The question here is at which pressure the density of TiH2 (fluorite) reaches 4.013 g/cm³, within 0.007 g/cm³. We answer it with SCAN calculations in GPAW 26.7.0. Runs can be done at 0, 1.5, 3, 4.5 and 6 GPa, but not at any setting in between or beyond.

Our starting point is 0 GPa, which gives 3.899 g/cm³. So far the value is too low. Since pressure raises the density, the next setting to try is 3 GPa, which gives 3.974 g/cm³. Drawing a straight line through the last two points puts the target near 4.6 GPa, so we run at 4.5 GPa, the closest setting available, and get 4.009 g/cm³. This result is close enough, so no further runs are needed.